Which of 15 crystals that contain rubidium has a formation energy of −2.65 eV/atom, within 0.08 eV/atom? We calculate the formation energy one candidate at a time with PBEsol in GPAW 26.7.0.

From earlier calculations, the candidates have the following volumes per atom:

\begin{tabular}{lr}
\hline
candidate & volume per atom (Å³) \\
\hline
Cs2Rb (Fmmm) & 100.114 \\
Rb2CdI4 (I4/mmm) & 44.371 \\
Rb4PCl (P-6m2) & 34.887 \\
RbK2Ta3B2O12 (Amm2) & 13.233 \\
RbI (CsCl type) & 41.214 \\
Rb2KAsCl5F (I4mm) & 28.827 \\
Rb4VGaF12 (P-3m1) & 16.970 \\
RbK2Cl3 (Immm) & 31.686 \\
RbYCdAs2 (Cmc2\_1) & 26.589 \\
Cs5RbF6 (P-3m1) & 25.728 \\
CsRbSnF6 (P-3m1) & 18.046 \\
Rb2SeI3Cl3 (R3m) & 34.838 \\
Rb2AgSbBr6 (Fm-3m) & 33.628 \\
CsRbCd2Br6 (Fm-3m) & 32.631 \\
Cs5RbI6 (P-3m1) & 54.622 \\
\hline
\end{tabular}

Earlier results for crystals that contain rubidium show that a larger volume per atom mostly goes with a higher formation energy, which guides the choice. Rb2SeI3Cl3 is tried first, with a formation energy of −1.04 eV/atom. The value is too high. RbK2Ta3B2O12, with a smaller volume per atom (13.233 Å³), gives −2.67 eV/atom. This crystal meets the target of −2.65 eV/atom, ending the search after two runs.